A search among films that contain chromium for a given maximum atomic spin moment

To find a crystal among 13 films that contain chromium whose maximum atomic spin moment equals 2.34 μB within 0.06 μB, we calculated the maximum atomic spin moment candidate by candidate using PBE in Quantum ESPRESSO. For each candidate, the mean nearest-neighbour distance obtained in earlier calculations is given in the table below.

```
candidate       crystal structure                     film  mean nearest-neighbour distance (Å)
Cr5Co2(001)                     –  10 Å, Co at the surface                                 2.42
TiCrN2(110)                P4/mmm                    8.4 Å                                 2.04
CrSi(11-20)              P6_3/mmc                    4.2 Å                                 2.34
TiCrSe2(10-10)              P-3m1                    6.4 Å                                 2.55
CrTe(001)               rock salt                   14.3 Å                                 2.82
VCrO4(110)                   Cmcm                    9.3 Å                                 1.74
NbCrO4(110)                I4_1md                    9.4 Å                                 1.90
CrSb(10-10)             NiAs type                   10.4 Å                                 2.73
CrAgS2(11-20)                 R3m                    5.3 Å                                 2.34
Cr2SbAs(010)                    –   7 Å, Sb at the surface                                 2.52
TaCrO4(100)                  Cmmm                    6.5 Å                                 1.89
Cr2AsP(010)                     –    7 Å, P at the surface                                 2.38
Cr3Se4(110)                  C2/m                   10.5 Å                                 2.49
```

Since earlier results for films that contain chromium show that a larger maximum atomic spin moment is mostly found where the mean nearest-neighbour distance is larger, the search was directed accordingly.

The initial calculation, for TiCrSe2(10-10), gives 3.37 μB.

The value exceeds the target, and we therefore selected TiCrN2(110), whose mean nearest-neighbour distance of 2.04 Å is smaller. Its calculation gives 2.32 μB.

This crystal is therefore the one sought, and the search ended after two runs.